We want to find the share of Sn replaced by Ga at which SiSn (Cm) has a distance to the site's neighbours of 2.6514 Å, allowing a tolerance of 0.0090 Å. The calculations use r2SCAN in the unnamed plane-wave code. The calculations are restricted to the following settings: 0, 6.25, 12.5 and 25 %.

We begin at 12.5 %, which yields 2.4827 Å. Because the value lies below the target and the direction is not yet known, we add a run at 0 %. It yields 2.6527 Å.

This is within the tolerance of the target, so the search ends here. For reference, interpolation between the runs gives about 0.10 % as the setting for exactly 2.6514 Å.